**A target bulk modulus among crystals of four elements**

The search covers 14 crystals of four elements, looking for a bulk modulus of 80.27 GPa give or take 0.90 GPa. Each candidate is calculated in turn, with Stillinger-Weber in LAMMPS 22 Jul 2025. Values of mean nearest-neighbour distance for the candidates come from earlier calculations and are given below.

```
candidate     structure  mean nearest-neighbour distance (Å)
Zn3Cd2HgS6           P1                               2.3928
Cd6Te3SeS2           Cm                               2.6185
Hg4Te2SeS          Pmm2                               2.6356
Zn2Hg3Se2S3          Cm                               2.4317
Cd4HgTe4Se           P1                               2.7201
Zn5CdHg2Te8          Pm                               2.6664
ZnCdHgS3           Imm2                               2.4424
Zn4CdSeS4           R3m                               2.3734
Cd4TeSeS2          P3m1                               2.5745
ZnCd3SeS3          Pmm2                               2.4585
Zn2Cd9HgS12          Cm                               2.4603
CdHg2SeS2        Cmc2_1                               2.5472
ZnCd2HgSe4         P3m1                               2.5527
Zn3Cd2Te2Se3        R3m                               2.5454
```

For crystals of four elements, earlier results link a larger mean nearest-neighbour distance with a lower bulk modulus in most cases. That trend steers the choice of candidate.

ZnCdHgS3 is calculated first and gives 71.78 GPa. Below the target, so the search moves to a smaller mean nearest-neighbour distance. Zn4CdSeS4, with 2.3734 Å, gives 80.89 GPa. This is the crystal that was looked for, so the search ends here.